**A target density of states near the Fermi level among crystals with the Heusler structure**

Here's a search through 10 crystals with the Heusler structure for a density of states near the Fermi level of 0.25 states/eV per atom (tolerance 0.01 states/eV per atom). Each density of states near the Fermi level is an MS2 calculation in GPAW, done one candidate at a time.

Here are the candidates with their known mean atomic mass:

```
candidate,mean atomic mass (u)
ScPd2Sn,94.1
LiAl2Ni,29.9
ScGaPd2,81.9
ScInPd2,93.2
HfNi2Sn,103.6
HfPt2Sn,171.8
ScAlPd2,71.2
ZnCu2Ge,66.3
Al2NiRu,53.4
MgCu2Ge,56.0
```

Looking at earlier results for crystals with the Heusler structure, those with a higher mean atomic mass tend to have a higher density of states near the Fermi level. I used that to pick candidates.

The first candidate is ScInPd2, and its density of states near the Fermi level comes out at 0.47 states/eV per atom. Since the result is above the target, I picked a crystal with a lower mean atomic mass, Al2NiRu with 53.4 u, and got 0.38 states/eV per atom. That's above the target. Next is LiAl2Ni, whose mean atomic mass is lower at 29.9 u, and it gives 0.25 states/eV per atom. This one meets the target of 0.25 states/eV per atom, so the search ends here after three runs.